Calculations with PBEsol in VASP are used to determine the pressure at which SrEuTi2O6 (I-42m) has a mean nearest-neighbour distance of 2.066 Å, to within 0.001 Å. It should be kept in mind that the calculations were restricted to 0, 2, 4 and 6 GPa.

The first run, at 4 GPa, gives 2.059 Å. The current value is too low, and the physics offers a clear guide here: pressure usually brings the atoms closer together. Following this, the search turns to 2 GPa, where the value is 2.066 Å. This meets the target of 2.066 Å within the tolerance, which concludes the search after two runs.